The task is to find, among 14 films with (010) faces, a crystal with an electron affinity of 1.9 eV, to within 0.1 eV. Each candidate is calculated separately with revTPSS in VASP 6.6.1. The crystal structures were relaxed beforehand with r2SCAN, a different method from the one used for these values.

The band gap of each candidate has been calculated before. These results are collected below.

| candidate | crystal structure | film | band gap (eV) |
|---|---|---|---|
| In3Sb2As(010) | Imm2 | 6.8 Å | 0.340 |
| CaC2(010) | C2/c | 8.2 Å | 2.277 |
| V2O5(010) | Pmmn | 17.5 Å | 1.070 |
| KClO3(010) | P2_1/m | 5.6 Å | 5.906 |
| ScTaO4(010) | P-1 | 5.1 Å | 2.689 |
| Al2InSb2As(010) | Cm | 8.7 Å | 0.945 |
| Mg3SnPb2Se6(010) | C2/m | 18.5 Å | 0.495 |
| Cd3Se2S(010) | Cmc2_1 | 11.0 Å | 1.425 |
| Al2GaAs2P(010) | Imm2 | 17.8 Å | 1.020 |
| Sr2PdO3(010) | Immm | 8.0 Å | 0.229 |
| In3AsP2(010) | Imm2 | 18.9 Å | 0.772 |
| Al4GaSb5(010) | Imm2 | 10.9 Å | 0.557 |
| PbTe(010) | NiAs type | 7.7 Å | 0.731 |
| Sc3AlInN5(010) | Imm2 | 4.5 Å | 1.200 |

Earlier results for films with (010) faces show that those with a larger band gap mostly have a smaller electron affinity. We use this to guide the choice.

1. The first candidate is Al2GaAs2P(010), which gives 4.3 eV.
2. That is too high, so next we pick a crystal with a larger band gap: ScTaO4(010), at 2.689 eV. It gives 1.1 eV.
3. Drawing a straight line through the last two results, we expect the target near a band gap of 2.272 eV. The closest remaining candidate is CaC2(010) at 2.277 eV, and it gives 3.1 eV.

In all, three runs were made, and none produced the crystal we were after. The rule that steered the search, read together with these results, places the wanted band gap between 2.277 eV and 2.689 eV. No untried candidate has a value there. The closest was ScTaO4(010), at 1.1 eV.